This search goes through 12 crystals that contain cadmium to find one with a bulk modulus of 83 GPa, within 1 GPa. The bulk modulus is calculated with PET-OMat-S in UPET, one candidate at a time. The table below collects the volume per atom for all candidates, known from earlier calculations.

```
candidate,structure,volume per atom (Å³)
CdHgSeS,Pmm2,28.4
ZnCd2SeS2,P3m1,25.3
Sr2CdP2,Ibam,27.7
ZnCd5Te4Se2,P3m1,33.0
HgCdTe2,P-4m2,36.7
MgCd7Se8,P3m1,29.5
Cd6Te5Se,Cm,35.2
Zn3Cd3TeSe3S2,P31m,26.4
BeCdSi2P4,I-4,19.2
GaCdAsSe,R3m,26.6
ZnCd2HgS4,Pm,24.8
Cd6Te4SeS,Cm,33.4
```

Here a trend helps: among crystals that contain cadmium, a larger volume per atom mostly goes with a lower bulk modulus, according to earlier results. This guides which candidate to try next.

As a first try, ZnCd5Te4Se2 gives 38 GPa.

Because the result is too low, we choose BeCdSi2P4, whose volume per atom of 19.2 Å³ is smaller. Its result is 82 GPa.

This is the crystal we were looking for, so the search is finished.